Searching crystals that contain phosphorus for a given effective electron mass

Here's a search through 10 crystals that contain phosphorus for an effective electron mass of 0.385 mₑ (tolerance 0.020 mₑ). Each effective electron mass is a PBEsol calculation in VASP 6.6.1, done one candidate at a time.

For each candidate, the band gap is already available from earlier calculations:

```
candidate	structure	band gap (eV)
BaCa2AsP	P4mm	1.6
Li6AsPO8	P23	4.4
Ag6BiPS6	R3	1.0
AlGa4P5	R3m	1.4
AlGa3In2As3P3	Cm	0.7
BaLi2MgP2O8	P-3	5.8
Al2AsP	F-43m	1.3
Ga5As4P	Cm	0.7
Al7As3P4	R3m	1.1
GaP	R-3m	0.7
```

What helps here is that, in earlier results for crystals that contain phosphorus, a larger band gap has mostly come with a larger effective electron mass. So the band gap can guide which one to check. The first candidate is Ga5As4P, and its effective electron mass comes out at 0.042 mₑ. That's too low, so next is a crystal with a larger band gap: Li6AsPO8, at 4.4 eV. It gives 0.621 mₑ. Too high. Moving to a smaller band gap, the next candidate is AlGa4P5 (1.4 eV), which gives 0.385 mₑ. This one meets the target of 0.385 mₑ, so the search ends here after three runs.